At which biaxial strain in the (001) plane does CoSi2 (fluorite) have an in-plane stress of 1.130 GPa? Tolerance 0.200 GPa. Runs use revPBE in VASP. Settings are limited to -1, -0.5, +0.5 and +1 %. Other values cannot be run.

First calculation at −0.5 % gives −1.016 GPa. +1 % is next, because more stretching needs more tensile stress and the value so far is too low. It gives 2.030 GPa. By a straight line through the last two points, the target lies at about +0.56 %. The run at +0.5 %, the closest setting available, gives 1.010 GPa. Close enough to 1.130 GPa. Search done after three runs.

Table of runs, in order:

| strain (%) | in-plane stress (GPa) |
|---|---|
| −0.5 | −1.016 |
| 1 | 2.030 |
| 0.5 | 1.010 |